### Selecting from crystals of space group Cmcm that contain oxygen by mean nearest-neighbour distance

Exercise: search 10 crystals of space group Cmcm that contain oxygen for a mean nearest-neighbour distance of 1.5874 Å. The tolerance is 0.0300 Å. We calculate one candidate at a time with PBEsol in Quantum ESPRESSO 7.5. The following table lists the mean atomic mass of each candidate, which is known beforehand.

| candidate | mean atomic mass (u) |
|---|---|
| Cs2PbO3 | 86.84 |
| CaCuO2 | 33.91 |
| Li2SO4 | 15.71 |
| BaCuO2 | 58.22 |
| Ti3N2O3 | 27.45 |
| BaBiClO2 | 82.75 |
| SrCuO2 | 45.79 |
| PbZrO3 | 69.28 |
| Nb2O5 | 37.97 |
| MgSO4 | 20.06 |

Among crystals of space group Cmcm that contain oxygen, a higher mean atomic mass mostly goes with a larger mean nearest-neighbour distance. This is known from earlier results. It helps us choose the next candidate.

A first calculation for CaCuO2 yields a mean nearest-neighbour distance of 1.9847 Å. This is too high. So we choose a crystal with a lower mean atomic mass: MgSO4, with 20.06 u. It gives 1.5710 Å. The value matches the target within the tolerance. This crystal is the one sought, found after two runs.